# Identifying a crystal with a specified ionisation energy among films that contain oxygen

The aim of this search is to find which of 13 films that contain oxygen has an ionisation energy of 5.811 eV, within 0.100 eV. The ionisation energy is calculated for one candidate at a time with r2SCAN in VASP 6.6.1. The table below records the mean nearest-neighbour distance of the candidates, taken from earlier calculations.

\begin{tabular}{lrrr}
\hline
candidate & crystal structure & film & mean nearest-neighbour distance (Å) \\
\hline
CaLaAlO4(100) & I4mm & 9.3 Å & 2.0202 \\
CsO(010) & Immm & 9.5 Å & 2.2051 \\
HfSnO4(010) & Pnc2 & 7.3 Å & 1.9931 \\
YScO3(010) & P2\_1/m & 3.7 Å & 2.0542 \\
ScInO3(11-20) & P3m1 & 6.7 Å & 2.0486 \\
BeO(001) & P4\_2/mnm & 13.4 Å & 1.5886 \\
CuBiSeO(100) & P4/nmm & 9.7 Å & 2.2971 \\
La2ZnNiO6(11-20) & R-3 & 5.5 Å & 1.9588 \\
CuRhO2(11-20) & R-3m & 6.1 Å & 1.8654 \\
MgZn2O3(010) & Imm2 & 9.7 Å & 1.9224 \\
BaWO4(110) & I4\_1/amd & 5.7 Å & 1.9270 \\
GaInO3(11-20) & R3c & 5.3 Å & 1.9556 \\
TaVO5(001) & P2\_1/m & 12.4 Å & 1.8064 \\
\hline
\end{tabular}

The choice among the candidates draws on earlier results for films that contain oxygen, in which those with a larger mean nearest-neighbour distance mostly have a lower ionisation energy.

The first candidate is BeO(001), whose ionisation energy comes out as 7.306 eV. The result lies above the target. Accordingly, TaVO5(001) was selected, whose mean nearest-neighbour distance of 1.8064 Å is larger. Its calculation yielded 6.116 eV. The last two results, taken on a straight line, point to a mean nearest-neighbour distance of approximately 1.8622 Å. This is best matched among the remaining crystals by CuRhO2(11-20), with 1.8654 Å. The result was 4.640 eV. The search is complete, and it has not produced a match. Taking the results to date and the guiding rule into account, the mean nearest-neighbour distance of the wanted crystal should be between 1.8064 Å and 1.8654 Å. The untried candidates do not include any with a value in that interval. The closest result obtained was 6.116 eV, for TaVO5(001).